**Finding the biaxial strain in the (110) plane that sets the minimum direct gap of Ba2ZrSnO6 (P4/mmm)**

This search determines the biaxial strain in the (110) plane that brings the minimum direct gap of Ba2ZrSnO6 (P4/mmm) to 3.22 eV (tolerance 0.03 eV). Each run is a PBEsol calculation in VASP. Runs are available only at 0, +1.2, +2.4 and +3.6 %.

The search starts at 0 %, where the value is 3.58 eV. A run at one limit of the range gave a value that is too high. The search can only move inward from there. Next comes +1.2 %, with a result of 3.40 eV. From the last two runs, a straight line places the target at roughly +2.4 %, so the nearest available setting, +2.4 %, is run next and gives 3.23 eV. The search is complete after three runs, since this value is within the tolerance.